From a set of 10 crystals of space group R-3m that contain fluorine, a crystal with a band gap of 6.002 eV, allowing a deviation of 0.200 eV, is to be found. Each candidate is calculated individually in GPAW at the HSE06@PBE level. Relaxed structures from PBE served as input for the calculations reported here.

Before the search, the mean atomic mass of each candidate is already available, as shown in the following table.

```
candidate   mean atomic mass (u)
CaCdF4                      38.1
NaSbF4                      36.8
NaLiBi2F12                  42.2
Rb4PdPtF12                  48.4
CsAgF2                      69.7
Sr2NF                       52.1
CaHgI2F2                    88.7
LiYF4                       28.6
LiHF2                       11.5
KYF4                        34.0
```

The choice of candidates is guided by earlier results for crystals of space group R-3m that contain fluorine, in which a higher mean atomic mass mostly goes with a smaller band gap. The search starts with KYF4, which gives 9.233 eV. This result is above the target, so a crystal with a higher mean atomic mass is taken next: Sr2NF, whose mean atomic mass is 52.1 u. It gives 2.463 eV. A linear estimate from the last two results places the target near a mean atomic mass of 42.6 u. The closest remaining candidate is NaLiBi2F12, at 42.2 u, which yields 4.694 eV. Drawing a straight line through the last two points, the target should sit near a mean atomic mass of 36.4 u. NaSbF4 is nearest among those left, with 36.8 u, and comes out at 5.004 eV. The search was ended at this stage. According to the guiding rule and the values computed so far, a mean atomic mass between 34.0 u and 36.8 u would be required. None of the untried candidates has a mean atomic mass in that range. The closest value, 5.004 eV, was obtained for NaSbF4.